The question was which of 12 crystals that contain tungsten comes to a density of states near the Fermi level of 0.316 states/eV per atom, within 0.010 states/eV per atom. I calculated the density of states near the Fermi level one candidate at a time with rSCAN in Quantum ESPRESSO. Before these calculations, the structures were relaxed with r2SCAN.

The mean atomic mass, which did not need calculating, is given for each candidate in the table below.

| candidate | mean atomic mass (u) |
|---|---|
| NbWMo (P3m1) | 124.23 |
| PtIrWMo (Pmm2) | 166.77 |
| TiRu2W (P4/mmm) | 108.46 |
| KWN2F (P4/mmm) | 53.99 |
| WMo3N4 (P-3m1) | 65.96 |
| HfWN (Cm) | 125.45 |
| WSi2 (I4/mmm) | 80.00 |
| WSi2 (P6/mmm) | 80.00 |
| TiWN (Cm) | 81.90 |
| TaW3Mo2 (Cm) | 154.06 |
| PtIrRuW (Pmm2) | 168.05 |
| RbWN2F (P4/mmm) | 63.26 |

For crystals that contain tungsten, earlier results show the mean atomic mass and density of states near the Fermi level mostly rise together: where the mean atomic mass is higher, the density of states near the Fermi level is mostly higher as well. That guided the choice. To begin with I took WMo3N4, which gave 0.348 states/eV per atom. That is too high, so next I took a crystal with a lower mean atomic mass: RbWN2F, whose mean atomic mass is 63.26 u. It gave 0.350 states/eV per atom. Against expectation, the value for RbWN2F drifted away from the target, a sign that the mean atomic mass is not all that matters. I went on searching. Being too high, the result pointed to a crystal with a lower mean atomic mass. That was KWN2F, at 53.99 u, with a result of 0.320 states/eV per atom. That matches 0.316 states/eV per atom, so this crystal is the one the search was after.